On the pressure required for a given volume per atom of GaSb (zinc blende)

The question considered here is which pressure gives GaSb (zinc blende) a volume per atom of 27.98 Å³, to within 0.09 Å³. It is answered with PBEsol calculations carried out in Quantum ESPRESSO 7.5. The set of settings at which calculations were possible is limited to 0, 1, 2, 3 and 4 GPa.

At 0 GPa, the initial run yields 28.48 Å³. Given that the present result is too high, and given that pressure lowers the volume per atom, the appropriate next setting is 1 GPa. It gives 27.97 Å³. With this result inside the tolerance, the search is complete after two runs.